**Finding the thickness of a film with (010) faces that gives Sr2CN2Cl2 (C2/m) a chosen mean nearest-neighbour distance**

The question is: what thickness of a film with (010) faces brings the mean nearest-neighbour distance of Sr2CN2Cl2 (C2/m) to 2.0460 Å, to within 0.0020 Å? The calculations use PBEsol in VASP. Runs can be done at 4.2, 6.3, 8.5 and 10.6 Å, and at no other setting.

At 10.6 Å, the first run gives 2.0804 Å. The result of the first run, made at the edge of the range of settings, was above the target. This leaves settings on one side only. Of these, 6.3 Å is run next, with the result 2.0674 Å. That was a step in the right direction, though not far enough. At 4.2 Å, further on, the result is 2.0446 Å. This is within the tolerance, so the search ends.

The following table summarizes every run above, listed in the sequence in which it was done.

<table>
<tr><th>thickness (Å)</th><th>mean nearest-neighbour distance (Å)</th></tr>
<tr><td>10.6</td><td>2.0804</td></tr>
<tr><td>6.3</td><td>2.0674</td></tr>
<tr><td>4.2</td><td>2.0446</td></tr>
</table>